Aim of this experiment: find, among 14 crystals that contain calcium, one with a formation energy of -2.2570 eV/atom (tolerance 0.1000 eV/atom). Method: PBEsol in Quantum ESPRESSO 7.5, one candidate after the other.

We already know the mean atomic mass of all candidates, as listed here.

```
candidate       structure  mean atomic mass (u)
Ba3CaZr4O12         P-42m                  50.4
CaMgAsBr             Pmm2                  54.8
CaCo2S4            spinel                  40.9
CaHfN2           I4_1/amd                  61.6
BaCaPb2O6          P4/mmm                  68.8
CaSO4                Cmcm                  22.7
Ca2ZrTiO6             R3m                  31.5
CaBr2            fluorite                  66.6
CaZn2P2             P-3m1                  46.6
SrCaFe4As4           Cmmm                  65.1
SrCaSn2O6            Amm2                  46.1
CaAl2S4               I-4                  31.8
NaCa2LiSi2H2O8         P1                  18.5
CaHgP               P-62m                  90.5
```

To guide the choice, we rely on a trend seen in earlier results for crystals that contain calcium: where the mean atomic mass is higher, the formation energy is mostly higher as well.

The first candidate is CaZn2P2. Its formation energy comes out as -0.7169 eV/atom. Too high. The next candidate should have a lower mean atomic mass, so we take CaSO4, whose mean atomic mass is 22.7 u. Result: -2.3287 eV/atom. The search is complete: this is the crystal we were after, found after two runs.